The aim was to find the biaxial strain in the (001) plane at which the volume per atom of ZrHfO4 (P-4m2) reached 10.548 Å³, within 0.030 Å³. This was done with LDA calculations in VASP 6.6.1. The calculations were restricted to the settings -1.5, -0.75, 0, +0.75 and +1.5 %, and no other values were accessible.

A first run was made at +1.5 % and gave 10.928 Å³.

The value so far was too high. Since stretching a crystal usually gives it more volume, the next run used 0 %, which gave 10.670 Å³.

Drawing a straight line through the last two results placed the target near -0.71 %. The closest setting available was -0.75 %, and it gave 10.545 Å³.

Since this fell within the tolerance, the search stopped after three runs.